At which pressure does the density of ReMoSe2S2 (P3m1) come to 8.081 g/cm³, within 0.030 g/cm³? I used PBE+D3(BJ) calculations in VASP to find out. I can only run the calculation at the following settings: 0, 1.5, 3 and 4.5 GPa.

At 0 GPa, the first run gives 7.697 g/cm³. The current value is too low. From physics, pressure raises the density. The next setting is therefore 1.5 GPa, and there the value is 7.896 g/cm³. Drawing a straight line through the last two points puts the target at about 2.9 GPa. At 3 GPa, the closest available setting, the result is 8.063 g/cm³. The result meets the target of 8.081 g/cm³ within the tolerance, so the search ends after three runs.